Finding the biaxial strain in the (001) plane that gives SnPbO3 (Amm2) a chosen effective hole mass

Here the task is to find the biaxial strain in the (001) plane that brings the effective hole mass of SnPbO3 (Amm2) to 0.85 mₑ, with a tolerance of 0.02 mₑ. The runs are done with LDA in GPAW. For this question I work with the settings -3.6, -2.4, -1.2 and 0 % only, because those are the ones at which a run can be done.

To start, I take 0 % and get 0.88 mₑ. My first run used a setting at one end of the range, and the value came out too high. That leaves settings on one side only, so I try -2.4 % next, which gives 0.72 mₑ. One result at -2.4 % and one at 0 % enclose the target. The run at -1.2 %, between the two, gives 0.79 mₑ. No available setting works here. The target of 0.85 mₑ falls between the results of the neighbours -1.2 % and 0 %, and neither is within the tolerance. The closest is 0 % at 0.88 mₑ. Interpolating linearly, I would expect the target at roughly -0.4 %.